**Finding the biaxial strain in the (0001) plane that gives TiSiC2 (P6_3mc) the wanted density**

We're searching for the biaxial strain in the (0001) plane that gives TiSiC2 (P6_3mc) a density of 3.48 g/cm³, plus or minus 0.01 g/cm³, by running PBE in SIESTA at several settings. Runs exist for -3, -2, -1 and 0 %. Those are the only settings we can pick from.

We start at -1 % and get 3.52 g/cm³. The current value is too high. It is known that stretching a crystal usually lowers its density. Following that, the next setting is 0 %, with a result of 3.48 g/cm³. That is within the tolerance, so the search ends here, after two runs.